At what biaxial strain in the (10-10) plane does ScInS2 (P6_3/mmc) reach a band gap of 0.347 eV, to within 0.006 eV? Calculations with PBEsol in SIESTA 5.4.2 answer this. The crystal structures were relaxed beforehand with HSE06. We can run calculations at -1, -0.5, 0, +0.5 and +1 % and at no other settings.

A first calculation at 0 % yields 0.403 eV. Too high, then, and with one run there is no telling which direction helps. A run at −0.5 % follows and yields 0.374 eV. From a straight line through the last two runs, the target should lie near −0.97 %. A run at −1 %, the nearest setting on offer, gives 0.344 eV. That is close enough to the target of 0.347 eV, and the search stops after three runs.